Task: find the biaxial strain in the (0001) plane at which the phonon-limited electron mobility at 300 K normal to the strained plane of Zn2TeS (P3m1) reaches 537.0 cm²/(V s), within 4.0 cm²/(V s). Each run calculates the phonon-limited electron mobility at 300 K normal to the strained plane with PBEsol in Quantum ESPRESSO 7.5. Mobilities combine HSE06 bands (VASP) with GGA electron–phonon couplings (Quantum ESPRESSO). Only the settings -3, -2, -1 and 0 % are available for runs.

At 0 %, the first calculation gives 483.5 cm²/(V s). The first run used an end of the available range and gave a value below the target. Only settings on one side remain, so -1 % is run next. It gives 509.0 cm²/(V s). Drawing a straight line through the last two runs puts the target at about -2.1 %. The run at -2 %, nearest to it, gives 536.4 cm²/(V s). This is within the tolerance, so the search ends.